Search over strain along [0001] under uniaxial stress for a target mean nearest-neighbour distance in Cd5Te2Se2S (R3m)

Our aim was to locate the strain along [0001] under uniaxial stress at which Cd5Te2Se2S (R3m) has a mean nearest-neighbour distance of 2.6945 Å, allowing a deviation of 0.0004 Å, and we did this through a series of SevenNet-0 calculations in SevenNet. The set of settings we were able to run comprises -1, -0.5, 0, +0.5 and +1 % and nothing else.

We began at +1 % and obtained 2.6969 Å.
The value obtained so far was too high, and since stretching a crystal usually moves its atoms apart, the search moved to 0 %, which gave 2.6924 Å.
Drawing a straight line through the two most recent results puts the target near +0.47 %. We therefore chose +0.5 %, which is as close as the settings allow, and found 2.6946 Å.
Since this is within the tolerance, the search was complete.